Screening crystals of space group P2/m that contain germanium by formation energy

Among 15 crystals of space group P2/m that contain germanium, you look for a formation energy of −0.3681 eV/atom, with a tolerance of 0.0900 eV/atom. The calculations run one by one in SevenNet with SevenNet-l3i5. The following table shows, for each candidate, the mean nearest-neighbour distance that earlier calculations report.

```
candidate,mean nearest-neighbour distance (Å)
HfSiGe2O8,1.88
Ge5Sn,2.52
Ge5C,2.18
GeSnTe2,3.07
SiGe5,2.44
Si3GeO8,1.80
Ni2PtSi4Ge,2.35
Ge6Se5S,2.81
ZrSiGe2O8,1.89
HfGeSn2O8,2.02
GeSn3O8,2.01
SiGe3O8,1.85
HfGe3O8,1.94
Si2GeSnO8,1.83
Zr3GeO8,2.03
```

For crystals of space group P2/m that contain germanium, previous calculations show that mean nearest-neighbour distance and formation energy mostly rise together. A larger mean nearest-neighbour distance thus points to a higher formation energy, and we choose accordingly.

For Ge6Se5S, the first candidate, you obtain −0.2026 eV/atom. The result lies above the target. You move to a smaller mean nearest-neighbour distance and pick Ge5Sn (2.52 Å), which yields 0.0160 eV/atom. With Ge5Sn, the value moves the wrong way. The mean nearest-neighbour distance does not tell the whole story, so you keep searching. Since the value exceeds the target, SiGe5 comes next, with a smaller mean nearest-neighbour distance of 2.44 Å. It gives 0.0002 eV/atom. To bring the value down, you take Ni2PtSi4Ge, with a smaller mean nearest-neighbour distance (2.35 Å), and obtain −0.3141 eV/atom. That matches the target of −0.3681 eV/atom, and the search ends after four runs.